For YScN2 (P4/mmm), the thickness of a film with (110) faces giving a band gap of 0.51 eV, within 0.02 eV, was sought. The runs used r2SCAN in VASP. The crystal structures had been relaxed with PBEsol before these calculations. Runs were available for 4.7, 7, 9.4 and 11.7 Å, and only for these.

The run at 9.4 Å came first and yielded 0.44 eV. Too low so far. The direction could not be told from one run, so a run at 11.7 Å was added, which gave 0.38 eV. Since the last change went in the wrong direction, the search turned to 4.7 Å. The result was 0.76 eV. Since the results at 4.7 Å and 9.4 Å bracketed the target, the next run was at 7 Å, which lies between them. The result was 0.50 eV. The search ended here, since the result was within the tolerance.